### Tuning the mean nearest-neighbour distance of Si6Ge5C (P3m1) by biaxial strain in the (0001) plane

This search concerned the biaxial strain in the (0001) plane needed for Si6Ge5C (P3m1) to reach a mean nearest-neighbour distance of 2.25 Å, within 0.01 Å. The mean nearest-neighbour distance was calculated with PET-MAD-S 1.6, using UPET 0.3.1. Only the settings -3, -1.5, 0, +1.5 and +3 % were available for the runs.

The first run, at 0 %, gave 2.27 Å. The result up to this point had been too high. As stretching a crystal usually moves its atoms apart, -3 % lay on the side that should correct this, and it gave 2.23 Å. Drawing a straight line through the last two results placed the target near -1.5 %. The closest setting available was -1.5 %, and it gave 2.25 Å. This was within the tolerance, and the search ended there.